Searching crystals that contain silicon for a chosen density

Using vdW-DF-C09 in SIESTA, we search 13 crystals that contain silicon for one with a density of 4.41 g/cm³, allowing a deviation of 0.20 g/cm³. Candidates are calculated one at a time. Before the search begins, the mean atomic mass is known for every candidate. The table lists these values.

```json
[
  {"candidate": "ZrSi3O8 (C2/m)", "mean atomic mass (u)": 25},
  {"candidate": "CaSi2 (I4_1/amd)", "mean atomic mass (u)": 32},
  {"candidate": "Zr5AlSiC3 (R3m)", "mean atomic mass (u)": 55},
  {"candidate": "Hf2WSiO8 (Pm)", "mean atomic mass (u)": 58},
  {"candidate": "Si2Ge2C (Cm)", "mean atomic mass (u)": 43},
  {"candidate": "SiGeSn (Ima2)", "mean atomic mass (u)": 73},
  {"candidate": "MgGa2SiO6 (P-6m2)", "mean atomic mass (u)": 29},
  {"candidate": "Zr2SiGeO8 (C2/m)", "mean atomic mass (u)": 34},
  {"candidate": "GeSiC2 (P-6m2)", "mean atomic mass (u)": 31},
  {"candidate": "Ti4Si3Ge (R3)", "mean atomic mass (u)": 44},
  {"candidate": "Si3C (P3m1)", "mean atomic mass (u)": 24},
  {"candidate": "Ru4Si3Ge (R3)", "mean atomic mass (u)": 70},
  {"candidate": "IrSi (P2_13)", "mean atomic mass (u)": 110}
]
```

Earlier results for crystals that contain silicon show that those with a higher mean atomic mass mostly have a higher density. We use this to guide the choice of the next candidate. For GeSiC2, the first candidate, the calculated density is 3.52 g/cm³. Since the result is below the target, we look for a higher mean atomic mass. Si2Ge2C, at 43 u, gives 4.14 g/cm³. From a linear estimate, a mean atomic mass of about 48 u should hit the target. Of the remaining crystals, Ti4Si3Ge is closest at 44 u, and its result is 4.72 g/cm³. The search ends without finding the crystal. As the rule guiding the search and the results so far suggest, its mean atomic mass should be between 43 u and 44 u. No candidate that has not yet been tried lies in this interval. Of the crystals computed, Si2Ge2C gave the closest value, 4.14 g/cm³.